For BaCd2P2 (P-3m1), the biaxial strain in the (11-20) plane is sought at which the minimum direct gap comes to 0.93 eV within 0.01 eV. The runs use r2SCAN in Quantum ESPRESSO. Before these calculations, the structures had been relaxed with PBE. Calculations are available only at the following settings: -0.5, 0, +0.5 and +1 %.

The search begins at 0 %, with a result of 1.02 eV. A second run is needed to find the direction, since the value is too high. At +0.5 % it gives 0.98 eV.

The last two runs, joined by a straight line, meet the target at about +1.12 %. The run at +1 %, the nearest available, gives 0.93 eV. With this value inside the tolerance, the search is complete after three runs.